At what shear strain between [110] and [001] does the mean nearest-neighbour distance of FeNi (P4/mmm) come to 2.435 Å? A result within 0.004 Å is accepted, and each run is made with WC in GPAW 26.7.0. Only a limited set of settings is available for the calculations, namely 0, +1.8, +3.6 and +5.4 %.

A first run is made at 0 %, and a value of 2.477 Å is obtained. The first run is made at an extreme setting and yields a value that is too high. The remaining settings all lie on one side of it, so +1.8 % is chosen next. The result is 2.472 Å. The target has been approached but not reached. Continuing in the same direction, +5.4 % is chosen, and 2.427 Å is obtained. The results at +1.8 % and +5.4 % bracket the target. A run is therefore made at +3.6 %, between the two, and 2.449 Å is found. No setting meets the tolerance. The neighbouring settings +3.6 % and +5.4 % give results on either side of 2.435 Å, and the nearer of them, from +5.4 %, is 2.427 Å. Linear interpolation between the two places the target at about +4.7 %.